What biaxial strain in the (111) plane gives InP (zinc blende) a band gap of 0.378 eV, within 0.020 eV? LDA calculations in CP2K provide the answer. The choice is limited to -1, 0, +1 and +2 %, since runs are possible only there.

The search starts at +2 %, which gives 0.236 eV. Too low at the end of the range: the first run leaves only one side to search. Running +1 % next gives 0.366 eV. That lies close enough to the target of 0.378 eV, and the search stops here.